Setting the volume per atom of LiNbS2 (P6_3/mmc) by varying the strain along [11-20] under uniaxial stress

The volume per atom of LiNbS2 (P6_3/mmc) depends on the strain along [11-20] under uniaxial stress. Runs with CHGNet 0.3.0 in the chgnet package are used to find where it comes to 15.855 Å³, within 0.009 Å³. Runs can only be done at -3.6, -2.4, -1.2 and 0 %. Nothing in between is available.

The search begins at 0 %, with a result of 15.874 Å³. So far the result is too high. It is known that stretching a crystal usually gives it more volume. This points to −1.2 % as the next setting, and it gives 15.827 Å³. Between the neighbouring settings −1.2 % and 0 % the result passes 15.855 Å³, yet neither lands within the tolerance. 0 % is nearer, at 15.874 Å³. By straight-line interpolation, the target would be reached at about −0.5 %.